Here we're looking for the pressure that gives Ba2CdTeS6 (I4/m) a lattice parameter a of 6.6076 Å, within 0.0070 Å. The calculations are done with PBEsol in VASP. We can only run it at 0, 1.5, 3 and 4.5 GPa, so those are the settings to pick from.

At 0 GPa, the result is 6.6614 Å. The value so far is too high, and we know that pressure usually shortens the lattice parameters. That points us to 1.5 GPa, which gives 6.6110 Å. So we're within the tolerance, and that ends the search.